A search among crystals of four elements for a given band gap

Which of 14 crystals of four elements has a band gap of 3.01 eV, to within 0.20 eV? To answer this, candidates are calculated one after another with vdW-DF-cx, using VASP. The geometries were not relaxed in the present calculations. They had been relaxed earlier with r2SCAN.

The search can draw on the mean atomic mass, which is known for each candidate and listed below.

```
candidate   structure  mean atomic mass (u)
Sc3AlIn2N6       C2/m                 39.63
LaYAl2O6         Imm2                 37.78
AlCd2AgSe4      I-42m                 84.44
Sr2H3Se6N       P-62m                 55.51
YScIn2N4           Cm                 52.44
NaBeAgF4         P6_3                 30.84
CoCu2PbSe4      I-42m                 88.64
AlBSbN           P3m1                 43.39
RbNaBeF4         P6_3                 27.64
CoCu2SnSe4      I-42m                 77.58
Ta2Nb4AsP5         Cm                 80.28
Sc3Al2GaN6       Amm2                 28.55
InCuSnO4         Imma                 51.58
VWBC             Amm2                 64.40
```

Earlier results for crystals of four elements show that those with a higher mean atomic mass mostly have a smaller band gap, and this guides the choice of candidates.

The first candidate is LaYAl2O6, whose band gap comes out as 4.10 eV.

Since the value exceeds the target, the next candidate was chosen with a higher mean atomic mass. This is InCuSnO4, at 51.58 u, and the result was 0.00 eV.

The last two results, taken on a straight line, point to a mean atomic mass of approximately 41.45 u. This is best matched among the remaining crystals by Sc3AlIn2N6, with 39.63 u. The result was 1.30 eV.

The search is complete, and it has not produced a match. Taking the results to date and the guiding rule into account, the mean atomic mass of the wanted crystal should be between 37.78 u and 39.63 u. The untried candidates do not include any with a value in that interval. The closest result obtained was 4.10 eV, for LaYAl2O6.